Search for the strain along [1-100] under uniaxial stress that brings the band gap of HfSiC2 (P3m1) to 1.50 eV, within 0.01 eV, using PBE calculations in CP2K. The available settings are 0, +1, +2 and +3 %. No runs are possible between or beyond them.

First run at +2 %: 1.46 eV.

Since the value is too low and one run cannot show the trend, a run at 0 % follows. It gives 1.28 eV.

Reversed direction after a step the wrong way. The run at +3 % gives 1.50 eV.

That meets the target of 1.50 eV within tolerance. No further runs needed.